The task is to find, among 14 films that contain zinc, one with a work function of 4.14 eV, give or take 0.06 eV. Candidates are calculated one by one with PBE in CP2K 2026.2.

The mean nearest-neighbour distance of every candidate is known from earlier calculations and is listed here.

| candidate | crystal structure | film | mean nearest-neighbour distance (Å) |
|---|---|---|---|
| ZnNi2Hg(110) | – | 8 Å, Hg at the surface | 2.520 |
| Zr2Zn(100) | – | 8 Å, Zn at the surface | 2.928 |
| Ti2Zn(001) | I4/mmm | 5.4 Å | 2.730 |
| ZnCdO2(110) | P4/mmm | 4.6 Å | 2.169 |
| Zn2Pb3S5(001) | – | 15 Å, Zn at the surface | 2.644 |
| Sc2ZnPt(110) | Heusler | 9.3 Å | 2.741 |
| Ba3Zn6Bi2As4(101) | – | 12 Å, Bi at the surface | 2.731 |
| ZnPd2(010) | Pnma | 8.4 Å | 2.590 |
| ZnNi(110) | – | 8 Å, Zn at the surface | 2.493 |
| ZnAl4Cu(101) | – | 8 Å, Zn at the surface | 2.511 |
| Hf3ZnGe2(101) | – | 8 Å, Zn at the surface | 2.711 |
| Sr2ZnAg3(110) | – | 8 Å, Zn at the surface | 2.922 |
| LiZn(111) | Fd-3m | 10.5 Å | 2.611 |
| Zr10Zn3Cd2(100) | – | 8 Å, Cd at the surface | 2.962 |

The choice is guided by what earlier results show for films that contain zinc: those with a larger mean nearest-neighbour distance mostly have a smaller work function.

For Zn2Pb3S5(001), the first crystal calculated, the work function is 5.37 eV. That is too high, so the next candidate should have a larger mean nearest-neighbour distance: Zr10Zn3Cd2(100), with 2.962 Å. It gives 3.42 eV. A straight line through the last two results puts the target at a mean nearest-neighbour distance of about 2.845 Å. The nearest of the remaining candidates is Sr2ZnAg3(110), at 2.922 Å, and it gives 3.13 eV. Contrary to the rule of thumb, Sr2ZnAg3(110) takes us further from the target, a reminder that the mean nearest-neighbour distance is not the whole story. We carry on. Since the value is below the target, a crystal with a smaller mean nearest-neighbour distance comes next. Hf3ZnGe2(101), whose mean nearest-neighbour distance is 2.711 Å, yields 4.16 eV. This crystal is the one the search set out to find.